Adjusting biaxial strain in its plane to reach a target film height for WSeS (single layer)

The question is which biaxial strain in its plane brings the film height of WSeS (single layer) to 3.282 Å, within 0.005 Å. It is answered by PBEsol calculations carried out with GPAW. Runs are available at -1.5, 0, +1.5 and +3 % and at no intermediate or further settings.

Starting at +1.5 %, the calculated value is 3.208 Å. Too low a value was obtained. With only one run the direction is unknown, so a second one is done at -1.5 %. It gives 3.280 Å. This is within the tolerance, so the search ends after two runs.